Using PBEsol in VASP, we looked for the biaxial strain in the (100) plane at which the volume per atom of HfTiCN (P4/mmm) equals 10.599 Å³ to within 0.020 Å³. Because runs can only be done at -2.4, -1.6, -0.8 and 0 %, the question has to be settled at one of these settings.

At 0 %, the first calculation yields 10.850 Å³. Our current value is too high. Physics points the way here: stretching a crystal usually gives it more volume. Following that, we moved to −0.8 % and obtained 10.724 Å³. From a straight line through the previous two points, the target should lie at roughly −1.59 %. Running at the nearest setting, −1.6 %, gives 10.601 Å³. That is close enough to the target of 10.599 Å³, and no further runs are needed.